In2S3 (single layer): finding the share of S replaced by Te that gives the wanted lattice parameter a

Here we look for a share of S replaced by Te that brings the lattice parameter a of In2S3 (single layer) to 4.117 Å. The tolerance is 0.020 Å. The runs use PET-OMAD-S in UPET. Keep the available settings in mind. They are 0, 16.7, 66.7, 83.3 and 100 %, and nothing in between.

The first run, at 0 %, gives 3.790 Å.

Since the first setting was at the end of the list and gave a value that is too low, the remaining settings all lie on one side. We take 66.7 %. The result is 4.078 Å.

The linear estimate from the last two runs is about 76 %. The nearest setting is 83.3 %. There we get 4.129 Å.

Good, that is within the tolerance. No more runs are needed.